We search 9 crystals of space group Immm that contain oxygen for a volume per atom of 12.346 Å³ within 0.050 Å³, calculating each candidate separately with r2SCAN in GPAW. The table below lists the mean atomic mass of each candidate, which is already known.

| candidate | mean atomic mass (u) |
|---|---|
| SiPb3O8 | 64.8 |
| GeSn3O8 | 46.4 |
| ZrHf2O6 | 60.5 |
| Zr3SiO8 | 35.8 |
| SiSn3O8 | 42.7 |
| HfSn3O8 | 55.2 |
| HfTi2SiO8 | 35.9 |
| TiTa2NbO8 | 52.6 |
| HfNb3O8 | 48.8 |

For crystals of space group Immm that contain oxygen, earlier results link a higher mean atomic mass to a larger volume per atom in most cases, and the choice of the next candidate follows this trend. GeSn3O8 comes first and gives a volume per atom of 11.329 Å³. Too low, so we choose ZrHf2O6, whose mean atomic mass is higher at 60.5 u. Its result is 10.834 Å³. Contrary to the rule of thumb, ZrHf2O6 moves the result away from the target, so the mean atomic mass does not tell the whole story. Since the value is too low, we move to a higher mean atomic mass and calculate SiPb3O8 (64.8 u), which yields 12.338 Å³. With this result inside the tolerance, the search is complete.